At which biaxial strain in the (100) plane does the band gap of BiSbAs2O10 (P-1) reach 2.53 eV, within 0.02 eV? HSE06@PBE calculations in GPAW 26.7.0 answer this. Before these calculations, all structures had been relaxed with PBE. The entries for this crystal cover -2, -1, 0, +1 and +2 % and no other settings.

The search begins at 0 % with a result of 2.43 eV. Since the result falls short of the target and a single run cannot show the direction, +2 % is tried next. The result is 2.16 eV. A straight line through the last two runs reaches the target at about -0.7 %. The nearest available setting, -1 %, gives 2.54 eV. This value is close enough to 2.53 eV, so no further runs are needed. Total: three runs.